To find which of 14 crystals that contain palladium had a maximum atomic spin moment of 2.70 μB (tolerance 0.07 μB), I calculated the maximum atomic spin moment candidate by candidate using FLEUR MaX-R8.1 with PBE. The crystal structures had been relaxed with PBEsol before these calculations.

I started from the density of states near the Fermi level values that earlier calculations had produced for the candidates:

```
candidate    structure  DOS within 0.2 eV of the Fermi level (states/eV per atom)
Fe2PdPt           C2/m                                                       0.80
Co3Pd            Fm-3m                                                       1.03
FePd           WC type                                                       0.88
MnFeNi3Pd3        P4mm                                                       0.68
MnFeNi5Pd         Pmm2                                                       0.71
Fe2PdPt         P4/mmm                                                       0.60
Mn2FePd3          Pmmm                                                       0.70
Co5Ni4Pd          P3m1                                                       1.01
Fe3CoNiPd         P4mm                                                       0.97
Fe2Co2Ni3Pd       Pmm2                                                       0.72
Fe3Pd2Re3         Amm2                                                       0.85
FeCoPd2        Heusler                                                       1.44
MnCoNiPd          Pmm2                                                       0.79
Mn2PdSe2S         P3m1                                                       0.32
```

Among crystals that contain palladium, earlier results showed density of states near the Fermi level and maximum atomic spin moment mostly moving in opposite directions: a higher density of states near the Fermi level usually meant a smaller maximum atomic spin moment. This guided the choice.

My first pick was Fe2Co2Ni3Pd, with a result of 2.94 μB. Too high, so I moved to a higher density of states near the Fermi level and tried Fe2PdPt (C2/m), whose density of states near the Fermi level is 0.80 states/eV per atom. The result was 2.90 μB. The result was above the target, so the next candidate needed a higher density of states near the Fermi level. I chose Fe3Pd2Re3 (0.85 states/eV per atom), which gave 1.93 μB. No untried candidate had a density of states near the Fermi level between 0.80 states/eV per atom and 0.85 states/eV per atom, which is where the results and the search rule placed the crystal we were after. I closed the search at that point. The closest value came from Fe2PdPt (C2/m), at 2.90 μB.